# Finding a crystal with a given maximum zone-centre phonon frequency without LO shift among crystals that contain phosphorus

Task: among 11 crystals that contain phosphorus, find one whose maximum zone-centre phonon frequency without LO shift is 303 cm⁻¹, within 4 cm⁻¹. Candidates are computed one after another. We use PET-MAD-S 1.6 in UPET.

Below, each candidate appears with its known mean atomic mass.

```
candidate,mean atomic mass (u)
ScTaP2 (P6_3/mmc),72.0
Zn6AsP3 (R-3m),56.0
Al2Ga3InP3N3 (P31m),42.7
Al2Ga2SbP3 (Amm2),51.0
Na3Li3P2 (P3m1),19.0
LiCu4Bi2P (P4/mmm),88.8
GaIn2Sb2P (P3m1),95.6
TaNb2P3 (Immm),76.6
In5SbAs2P2 (Imm2),90.8
AlInP2 (P-4m2),50.9
YSc2InP4 (I4/mmm),52.2
```

Earlier results for crystals that contain phosphorus show a pattern. Those with a higher mean atomic mass mostly have a lower maximum zone-centre phonon frequency without LO shift. This guides the choice.

The first calculation is for ScTaP2. It yields 377 cm⁻¹. The value is too high. We choose GaIn2Sb2P, whose mean atomic mass is higher, at 95.6 u. It returns 303 cm⁻¹. This crystal is the one we were looking for. The search ends.